## Locating the strain along [0001] under uniaxial stress at which GaAlN2 (P3m1) attains a target volume per atom

Calculations with revPBE+D3(BJ), performed in Quantum ESPRESSO 7.5, are used to determine the strain along [0001] under uniaxial stress at which the volume per atom of GaAlN2 (P3m1) equals 11.06 Å³ to within 0.01 Å³. Within this study, a crystal can be evaluated at 0, +1, +2 and +3 % only.

At 0 %, the initial calculation yields 10.85 Å³.

So far the value is too low. It is known that stretching a crystal usually gives it more volume. The search therefore moves to +2 %, and the result is 10.99 Å³.

According to a linear estimate based on the last two runs, the target should be met at about +3.0 %. At +3 %, the nearest setting that can be used, the result is 11.06 Å³.

The result lies within the tolerance, so the search is concluded.